## Finding a crystal with a given minimum direct gap among crystals of space group C2/m that contain selenium

The target is a minimum direct gap of 0.8 eV, within 0.1 eV. The candidates are 11 crystals of space group C2/m that contain selenium. Each is calculated in turn with LDA in CP2K.

From earlier calculations we have the following mean nearest-neighbour distances.

```
candidate   mean nearest-neighbour distance (Å)
Sc4Te3Se3                                  2.68
GaIn2Se3                                   2.56
MoSeS                                      2.42
As2Se3                                     2.53
Mg3Te2Se                                   2.84
Mo2SeS3                                    2.40
Mg6ZnCdSe8                                 2.69
Ga3Te2Se                                   2.49
Pb2TeSe                                    3.06
Pb5Te3Se2                                  3.04
InBiSe3                                    2.75
```

Among crystals of space group C2/m that contain selenium, a larger mean nearest-neighbour distance mostly goes with a smaller minimum direct gap. Earlier results show this. We use it to pick the next candidate. First candidate: Mg6ZnCdSe8, with a minimum direct gap of 0.4 eV. The value falls short of the target. We pick a smaller mean nearest-neighbour distance. Ga3Te2Se has 2.49 Å and yields 0.7 eV. This crystal fits. The search is complete after two runs.